This search concerns Na6ZnSn2 (C2/m): which biaxial strain in the (010) plane brings its volume per atom to 29.9 Å³, within 0.1 Å³? Each run is a calculation with PET-OMat-S in UPET 0.3.1. Runs can be carried out at the following settings only: 0, +1.2, +2.4 and +3.6 %.

The search begins at 0 %, with a result of 29.0 Å³. As stretching a crystal usually gives it more volume, and the present result is too low, the setting +2.4 % lies on the appropriate side. Its run gives 30.1 Å³.

With the target between the values at 0 % and +2.4 %, the next setting is +1.2 %. It yields 29.5 Å³. The settings +1.2 % and +2.4 % are adjacent, and the target, 29.9 Å³, falls between their results. Neither lies within the tolerance, so the search ends without a match. The nearest result is that of +2.4 %, 30.1 Å³. Linear interpolation places the target at about +2.0 %.